**Tuning the density of Zn2CdHgS4 (P3m1) by biaxial strain in the (10-10) plane**

I sought the biaxial strain in the (10-10) plane at which the density of Zn2CdHgS4 (P3m1) comes to 5.338 g/cm³ with a tolerance of 0.009 g/cm³, running Stillinger-Weber calculations in LAMMPS 22 Jul 2025 at several settings. The available data are limited to the settings -1, 0, +1 and +2 %.

The run at +2 %, with which I began, gives 5.217 g/cm³. The search has so far produced a value that is too low. As stretching a crystal usually lowers its density, the setting to try next is +1 %. Its result is 5.278 g/cm³. A straight line through the last two runs reaches the target at about 0.0 %. The nearest available setting is 0 %, and there I obtain 5.339 g/cm³. With this result inside the tolerance, no further runs are needed. The search took three runs.